A search over the pressure for the mean nearest-neighbour distance of MgSiAs2 (I-42d)

The aim of this search is to find the pressure at which the mean nearest-neighbour distance of MgSiAs2 (I-42d) reaches 2.4143 Å, within 0.0010 Å. The question is answered with r2SCAN+D3(BJ)-ATM calculations in the unnamed plane-wave code. Only the settings 0, 0.5, 1 and 2 GPa are available for the runs.

The first calculation, at 0.5 GPa, gives 2.4092 Å. So far the value is too low. Since pressure usually brings the atoms closer together, the next setting should lie on the side that corrects this, and 0 GPa was chosen. It gave 2.4147 Å. With this result the target of 2.4143 Å is met within the tolerance, and the search ends.